We want the biaxial strain in the (001) plane at which the minimum direct gap of Sr2ZrHfO6 (P4/mcc) comes to 3.855 eV, give or take 0.009 eV. Calculations with PBE in VASP 6.6.1 should tell us. Keep in mind that the calculations can only be done at -0.75, 0, +0.75 and +1.5 %.

Starting point: 0 %, which gives 3.874 eV.
Since the result is too high and a single run gives no direction, we add a run at +0.75 %, which gives 3.830 eV.
No setting hits the target. The target of 3.855 eV falls between the results for 0 % and +0.75 %, but neither lands within the tolerance. The closest is 0 %, at 3.874 eV. A straight line between the two puts the target at roughly +0.32 %.